### The volume per atom of AlGaIn2O6 (P-6m2) as the pressure is varied

The task is to find the pressure at which AlGaIn2O6 (P-6m2) has a volume per atom of 10.997 Å³, to within 0.030 Å³, using calculations with WC in SIESTA 5.4.2. The set of possible settings is fixed: runs can be made at 0, 3, 6 and 9 GPa, but not at any other value.

As a starting point we take 3 GPa, and the result is 11.215 Å³. Since the value is too high and pressure lowers the volume per atom, there is no need to test settings on the other side. The next run, at 6 GPa, produces 11.052 Å³.

Since the last step helped but fell short, we take a further step to 9 GPa. The result is 10.903 Å³. At this point the search stops without success: the settings 6 GPa and 9 GPa are adjacent, their results bracket the target of 10.997 Å³, and both lie outside the tolerance. The nearest result belongs to 6 GPa and is 11.052 Å³. A straight line through the two points crosses the target near 7.1 GPa.

The following table gathers the runs just described, keeping the order in which they were done.

<table>
<tr><th>pressure (GPa)</th><th>volume per atom (Å³)</th></tr>
<tr><td>3</td><td>11.215</td></tr>
<tr><td>6</td><td>11.052</td></tr>
<tr><td>9</td><td>10.903</td></tr>
</table>